## Screening crystals of space group P6/mmm by transverse speed of sound

In this exercise, the transverse speed of sound of 10 crystals of space group P6/mmm is calculated one at a time with PET-MAD-S 1.6 in UPET 0.3.1 until one comes within 0.1 km/s of 5.5 km/s. For every candidate, the mean atomic mass is already available:

| candidate | mean atomic mass (u) |
|---|---|
| Ti | 48 |
| YMg2 | 46 |
| YPb2 | 168 |
| WO3 | 58 |
| WSe3 | 105 |
| Zr3NbB8 | 38 |
| LaRu3B2 | 77 |
| YSi2 | 48 |
| WS3 | 70 |
| CaZn3Cu2 | 61 |

In earlier results for crystals of space group P6/mmm, crystals with a higher mean atomic mass mostly show a lower transverse speed of sound. That is the rule used here to select candidates.

We start with WO3. Its transverse speed of sound comes out as 4.2 km/s. Since the result is too low, we pick a crystal with a lower mean atomic mass, namely Zr3NbB8 (38 u), and get 5.5 km/s. That is within the tolerance, so this crystal is the answer, found after two runs.